Which of these 11 crystals of space group P-42m has an effective electron mass of 1.082 mₑ? We accept anything within 0.030 mₑ and check candidates one by one with PBE calculations in SIESTA.

We start from what earlier calculations tell us about the band gap of each candidate:

| candidate | band gap (eV) |
|---|---|
| MgZn2SnO4 | 0.8 |
| NaSrLaTi4PbO12 | 1.7 |
| Li3PSe2S2 | 1.9 |
| YAl2InN4 | 1.4 |
| MgZn2GeO4 | 1.2 |
| MgZn2CdO4 | 0.9 |
| ScAl2GaN4 | 2.9 |
| Y2ScGaN4 | 0.5 |
| Al2GaBAs4 | 0.6 |
| NaLaTi4Pb2O12 | 1.8 |
| ScGaB2N4 | 2.4 |

We can use a trend from earlier results: among crystals of space group P-42m, the band gap and the effective electron mass mostly rise together. So when the effective electron mass should be larger, we pick a candidate whose band gap is larger.

The first candidate is NaSrLaTi4PbO12, which gives 0.679 mₑ. As the result falls short of the target, ScGaB2N4, with a larger band gap of 2.4 eV, is calculated next and gives 1.092 mₑ. This is the one, so we stop the search here.